This study searches 17 crystals that contain lutetium for a Young's modulus of 175.78 GPa within 10.00 GPa. Each candidate is evaluated in turn with PET-OMAD-S as implemented in UPET.

Previously computed values of the volume per atom are collected for all candidates in the following table.

| candidate | volume per atom (Å³) |
|---|---|
| LuTlTe2 (R-3m) | 31.764 |
| Lu2YB6 (R-3m) | 11.155 |
| LuPtSi (Pnma) | 17.461 |
| LiLu4CuAg2S8 (Cm) | 20.444 |
| LuNi2B2C (I4/mmm) | 10.274 |
| LuZnSn (half-Heusler) | 22.448 |
| RbLuTe2 (R-3m) | 35.202 |
| LuSc3Au4Sn4 (P-43m) | 22.434 |
| LuYP2O8 (I-4m2) | 11.793 |
| LuTaO4 (C2/c) | 11.801 |
| LuB2 (P6/mmm) | 10.924 |
| Lu2Ru2SiGe (Pmn2_1) | 17.098 |
| LuMg (CsCl type) | 24.583 |
| Lu3YNi4Sb4 (P-43m) | 20.051 |
| Na3LuY2S6 (C2/m) | 21.814 |
| LuAu (CsCl type) | 21.230 |
| RbLuS2 (R-3m) | 25.429 |

For crystals that contain lutetium, earlier data suggest that the Young's modulus is mostly lower where the volume per atom is larger, which is used to direct the search. LuB2 is calculated first and gives 323.65 GPa. The result is above the target, so LuSc3Au4Sn4, with a larger volume per atom of 22.434 Å³, is calculated next and gives 109.02 GPa. From a linear estimate through the last two points, the target should lie at a volume per atom of approximately 18.854 Å³. We therefore calculate Lu3YNi4Sb4 (20.051 Å³), the nearest remaining candidate, obtaining 140.30 GPa. A linear estimate based on the two latest results gives a volume per atom of about 17.348 Å³. The closest remaining crystal, LuPtSi (17.461 Å³), yields 145.11 GPa. As this falls short of the target, a crystal with a smaller volume per atom is chosen next: Lu2Ru2SiGe, with 17.098 Å³, which gives 154.89 GPa. With the value too low, a smaller volume per atom is sought, and LuTaO4 (11.801 Å³) is selected. It returns 165.95 GPa. The target is reproduced within the tolerance, and this crystal is accordingly selected.